The question here is which strain along [100] under uniaxial stress gives Cd3TeS2 (Cmc2_1) a density of 5.22 g/cm³, within 0.01 g/cm³, and we settled it with Stillinger-Weber calculations in LAMMPS 22 Jul 2025. Calculations are available only at 0, +1.2, +2.4 and +3.6 %, so the answer is limited to these settings.

We started at 0 %, which gives 5.31 g/cm³. It is known that stretching a crystal usually lowers its density. As the value so far is too high, the search turned to +2.4 %, where the result was 5.25 g/cm³. From a straight line through the two latest points, the target should lie at about +3.6 %. The closest setting, +3.6 %, gives 5.22 g/cm³. That is close enough to the target, 5.22 g/cm³, and the search stops here after three runs.